Question: at what pressure does the Young's modulus of MoSi2 (I4/mmm) reach 394.95 GPa, within 2.00 GPa? I answered this with PET-OMAD-S calculations in UPET. The setting can only take the values 0, 1.5, 3, 4.5 and 6 GPa.

I began at 0 GPa and got 376.96 GPa. Too low at the extreme setting means the remaining settings are all on one side. The next run uses 3 GPa and returns 394.39 GPa. That is within the tolerance of the target, so the search stops here after two runs.